For Ga3InN4 (Pm), we look for the strain along [010] under uniaxial stress at which the volume per atom equals 12.313 Å³ within a tolerance of 0.010 Å³. The answer is found by running SCAN calculations in VASP at several settings. Runs can be carried out at -2, -1, 0, +1 and +2 % and at no other settings.

A first calculation at 0 % returns 12.370 Å³.

The value so far was too high, and since stretching a crystal usually gives it more volume, the search moved to −1 %, which gave 12.314 Å³. This is within the tolerance of the target, so the search ended here after two runs.